For Al2Os (I4/mmm), we search for the biaxial strain in the (110) plane that yields a strain normal to the plane of −0.5 % within 0.1 %, running PBEsol calculations in GPAW. We restrict the runs to -1, -0.5, +0.5 and +1 %, and no intermediate settings are computed.

At −0.5 %, the first calculation yields 0.2 %. The value so far is too high. Since a crystal that is stretched in a plane usually gets thinner across it, the search moves to +0.5 %, which gives −0.2 %.

The linear estimate from the last two runs points to about +1.25 %. We run the nearest available setting, +1 %, and obtain −0.5 %. This meets the target of −0.5 % within the tolerance, so no further runs are needed.